Lattice parameter c of Y3AlO6 (R3) as a function of pressure

This entry determines the pressure at which Y3AlO6 (R3) attains a lattice parameter c of 13.8712 Å, within a tolerance of 0.0300 Å. The calculations use r2SCAN and were run in VASP 6.6.1. Only the settings 0, 3, 6, 9 and 12 GPa are accessible to calculation.

The initial run is made at 12 GPa. It gives 13.5386 Å. The value obtained so far is too low. Since pressure usually shortens the lattice parameters, the next run is made at 9 GPa, which gives 13.7110 Å.

A linear estimate from the last two results places the target near 6.2 GPa. The run is therefore made at 6 GPa, the closest setting available, and yields 13.8816 Å. It agrees with the target of 13.8712 Å within the tolerance, which concludes the search.